The question is this. At which biaxial strain in the (0001) plane does the strain normal to the plane of LaFe2BiO6 (R3) reach -1.17 %, within 0.10 %? We answer it with calculations using PBE in VASP. Only a fixed set of settings can be run: -2, -1, +1 and +2 %.

At +1 %, the starting point, the value comes out as -0.81 %. Here the result is too high. Since a crystal that is stretched in a plane usually gets thinner across it, we can tell where to look rather than guess. The next run uses +2 %, and it yields -1.55 %. No setting gives a result within the tolerance. The target, -1.17 %, lies between the results for the neighbours +1 % and +2 %. The closer of these is +1 %, at -0.81 %. If we interpolate linearly, the target would be reached at about +1.5 %.